This memo covers a search through 10 crystals of space group P-6m2 that contain magnesium for an elastic constant C13 of 13.60 GPa, with a tolerance of 3.00 GPa. I run PET-OMat-S calculations in UPET 0.3.1 on one candidate at a time. I collected the volume per atom of the candidates from earlier calculations in the following table.

| candidate | volume per atom (Å³) |
|---|---|
| MgZrCu2O4 | 12.48 |
| MgPb3 | 29.90 |
| Y2MgTiS6 | 23.56 |
| MgTiIn2N4 | 13.63 |
| Mg4As2Te | 30.44 |
| CaYMg4 | 26.95 |
| MgMn6Al2GaAs3 | 14.35 |
| LiMg7 | 22.16 |
| CaYbMg4 | 26.65 |
| MgCo6Si3Ge3 | 12.53 |

Earlier results for crystals of space group P-6m2 that contain magnesium show that those with a larger volume per atom mostly have a lower elastic constant C13. This relation guides the choice among the candidates.

I began with MgMn6Al2GaAs3. Its elastic constant C13 comes out as 32.01 GPa.

That is too high, so the next candidate should have a larger volume per atom. I chose LiMg7, whose volume per atom is 22.16 Å³. It gives 15.50 GPa.

The result meets the target value 13.60 GPa, so this is the crystal I was looking for.